Using HSE06+D3 in VASP, the pressure was adjusted from run to run to bring the mean nearest-neighbour distance of InBi3S6 (R3m) to 2.701 Å, within 0.001 Å. The available settings are limited to 0, 0.5, 1 and 1.5 GPa.

Starting at 0 GPa, the value obtained is 2.706 Å.

The current value is too high, and pressure usually brings the atoms closer together. The search therefore continued with 0.5 GPa, which produced 2.701 Å.

That lies close enough to 2.701 Å, and the search stops after two runs.